# Search over biaxial strain in the (0001) plane for a chosen minimum direct gap of Ga2O3 (R-3c)

The question is which biaxial strain in the (0001) plane brings the minimum direct gap of Ga2O3 (R-3c) to 3.25 eV, within 0.04 eV. Each run uses PBEsol in Quantum ESPRESSO 7.5. Available settings for runs: -3, -1.5, 0, +1.5 and +3 %, and none in between.

Run one: 0 %, with 2.97 eV. Too low so far. With a single run the direction is unknown, so +3 % is tried next: 2.28 eV. A linear estimate from the last two runs puts the target near -1.2 %. The closest setting, -1.5 %, yields 3.14 eV. The last step went the right way but not far enough. At -3 %, further on, the result is 3.24 eV. The result lies within tolerance, and the search is complete after four runs.

Run log, in the order the calculations were made:

| strain (%) | minimum direct gap (eV) |
|---|---|
| 0 | 2.97 |
| 3 | 2.28 |
| -1.5 | 3.14 |
| -3 | 3.24 |